At what biaxial strain in the (0001) plane does Zr2PtS6 (P-31m) arrive at a refractive index at 589 nm of 3.433, give or take 0.010? The search below answers this with HSE06+D3 calculations in VASP. Because runs can only be performed at -1, 0, +1 and +2 %, the question comes down to choosing among these settings.

To begin with, a run at 0 % gives 3.573. Too high, then. With just one result there is no telling which way to turn, so the search tries +1 % next and obtains 3.491. On a linear estimate, the target lies at about +1.7 %. The nearest setting that can be used is +2 %, and it gives 3.436. This result is close enough to the target of 3.433, and the search stops.